**Screening crystals of space group Imm2 that contain oxygen for a chosen minimum direct gap**

Among 14 crystals of space group Imm2 that contain oxygen, I want the one whose minimum direct gap comes to 2.104 eV within 0.100 eV. The minimum direct gap is calculated with PBE in Quantum ESPRESSO 7.5, candidate by candidate.

Earlier calculations give the following formation energy for the candidates:

| candidate | formation energy (eV/atom) |
|---|---|
| TiSnPb2O6 | -1.795 |
| LiNO2 | -0.863 |
| KLi2AuO2 | -0.978 |
| SrHfAl2O6 | -3.031 |
| BaAl2SnO6 | -2.330 |
| MgZnCdO3 | -1.651 |
| BaTiAl2O6 | -2.732 |
| SrZrAl2O6 | -3.015 |
| MgZn2O3 | -1.814 |
| ScTa2AlO8 | -3.005 |
| Mg4Zn3O7 | -2.085 |
| LaLuAl2O6 | -3.266 |
| Zn2BeO3 | -1.793 |
| NaNO2 | -0.882 |

In earlier results for crystals of space group Imm2 that contain oxygen, formation energies and minimum direct gaps mostly move in opposite directions, a higher formation energy with a smaller minimum direct gap. That guides which candidate I try. Run 1 is LaLuAl2O6, giving 4.560 eV. Since the value is too high, I pick MgZnCdO3, whose formation energy is higher at -1.651 eV/atom. Result: 0.767 eV. Taking the last two results as a straight line, the target lies at a formation energy near -2.220 eV/atom, so I calculate BaAl2SnO6 (-2.330 eV/atom) next: 1.010 eV. Too low, so next a crystal with a lower formation energy: SrHfAl2O6, at -3.031 eV/atom. It gives 4.162 eV. Drawing a straight line through the last two points, I expect the target near a formation energy of -2.573 eV/atom. I take BaTiAl2O6 (-2.732 eV/atom) and get 2.113 eV. This is the crystal sought. Search finished after five runs.